### Finding the biaxial strain in the (0001) plane at which GaBSbP (P3m1) reaches a set density

Using r2SCAN in VASP, runs at several settings of biaxial strain in the (0001) plane are made until the density of GaBSbP (P3m1) lies within 0.030 g/cm³ of 4.981 g/cm³. Results can be obtained for 0, +1.5, +3 and +4.5 %, and for no other settings.

Run one is made at 0 % and gives 5.037 g/cm³. Next step: +3 %, chosen because the value is too high and stretching a crystal usually lowers its density. This run gives 4.772 g/cm³. Since the target falls between the values at 0 % and +3 %, +1.5 % is tried, giving 4.901 g/cm³. Conclusion: no setting meets the target. 0 % and +1.5 % are neighbours, and the target of 4.981 g/cm³ falls between their results without either coming within the tolerance. Closest is 0 % at 5.037 g/cm³, and linear interpolation puts the target near +0.6 %.

For reference, here are all the runs in the sequence in which they were made.

```
strain (%),density (g/cm³)
0,5.037
3,4.772
1.5,4.901
```